Out of 10 films that contain molybdenum, which one has a density of states near the Fermi level of 0.530 states/eV per atom within 0.020 states/eV per atom? Candidates are calculated one at a time with r2SCAN in the unnamed plane-wave code to answer this.

Here are the values of mean nearest-neighbour distance for the candidates, all from earlier calculations:

```
candidate          crystal structure                    film  mean nearest-neighbour distance (Å)
VMoC(100)                      I-4m2                   8.3 Å                                 2.02
W3MoSi8(010)                    Cmmm                   3.9 Å                                 2.49
Ag2Mo3(100)                     C2/m                   6.8 Å                                 2.55
RuW2Mo(001)                        –  9 Å, Ru at the surface                                 2.61
W3Mo2(010)                      Fmmm                   4.5 Å                                 2.58
Nb4WMo5(110)                  P4/mmm                   6.8 Å                                 2.72
Ti3Mo3C2N4(10-10)                  –   7 Å, C at the surface                                 2.08
W3Mo(010)                       Cmmm                   4.5 Å                                 2.59
HfTiMo2Si4(100)                 C2/m                  12.5 Å                                 2.48
WMoN2(11-20)                    P3m1                   8.7 Å                                 1.98
```

For films that contain molybdenum, earlier results show that the density of states near the Fermi level is mostly higher where the mean nearest-neighbour distance is larger, so the search follows that trend.

First up is VMoC(100), with a result of 0.871 states/eV per atom.

That is too high, so the next candidate should have a mean nearest-neighbour distance that is smaller: WMoN2(11-20), with 1.98 Å. It gives 0.525 states/eV per atom.

Since this meets the target value 0.530 states/eV per atom, the search is finished.